Aim of this series: the pressure giving NaYS2 (R-3m) a minimum optical phonon frequency of 130.3 cm⁻¹ within 0.7 cm⁻¹, found from runs with PET-OMAD-S in UPET. Only the settings 0, 0.5, 1 and 2 GPa were available for runs.

A first calculation at 0 GPa gave 125.5 cm⁻¹.

The first run had used a setting at one end of the range, and its result was too low. Only settings on one side were left, so 0.5 GPa came next. It gave 129.8 cm⁻¹. That met the target within the tolerance. The search was closed after two runs.